The following question is considered: at which pressure is a minimum direct gap of 3.658 eV obtained for KLaO2 (R-3m), within 0.010 eV? It is answered by calculations with PBEsol in FLEUR MaX-R8.1. The settings open to calculation are restricted to 0, 2.5, 5 and 7.5 GPa.

At 7.5 GPa, the first run yields 3.476 eV. A value that is too low was obtained in the first run, which used the end point of the range of settings. The remaining settings all lie on one side of it, and 5 GPa is taken next. It gives 3.565 eV. A straight line through the last two runs reaches the target at about 2.4 GPa. The nearest available setting is 2.5 GPa, which gives 3.655 eV. The tolerance is thereby met, and no further runs are needed.